Calculations with PBEsol, performed with Quantum ESPRESSO, are used to establish at which biaxial strain in the (11-20) plane the volume per atom of Y (hcp) comes to 31.0 Å³ within 0.1 Å³. The settings open to calculation are restricted to -1.5, -0.75, 0, +0.75 and +1.5 %.

The first run, at +1.5 %, gives 32.0 Å³.

Because the current result is too high and stretching a crystal usually gives it more volume, the search proceeds to 0 %. The value found there is 31.3 Å³.

From a straight line through the two most recent results, the target is expected at about -0.64 %. At -0.75 %, the closest setting available, 31.0 Å³ is obtained.

Since this falls within the tolerance, the search is complete, three runs having been made.